Which of the crystals that contain niobium has the wanted density of states near the Fermi level

To find which of 9 crystals that contain niobium comes within 0.020 states/eV per atom of a density of states near the Fermi level of 0.316 states/eV per atom, I ran rMS-RPBEl in VASP for one candidate at a time.

Previous calculations provide the volume per atom for all candidates, as follows:

```
candidate         volume per atom (Å³)
NbN (WC type)                    10.86
NbSe (NiAs type)                 17.56
NbSi2 (I4/mmm)                   14.66
Nb2N (P-31m)                     13.42
NbW (Cmmm)                       16.62
NbAu2 (P6/mmm)                   16.95
NbS (NiAs type)                  15.45
NbTe (NiAs type)                 21.10
ZrNbN2 (P4/mmm)                  11.39
```

For crystals that contain niobium, earlier results show a higher density of states near the Fermi level mostly in those with a larger volume per atom. The search follows this. The search begins with NbTe, whose density of states near the Fermi level is 0.725 states/eV per atom. Above the target. NbSi2 has a smaller volume per atom, 14.66 Å³, and gives 0.299 states/eV per atom. This is the crystal I was looking for, so the search ends here.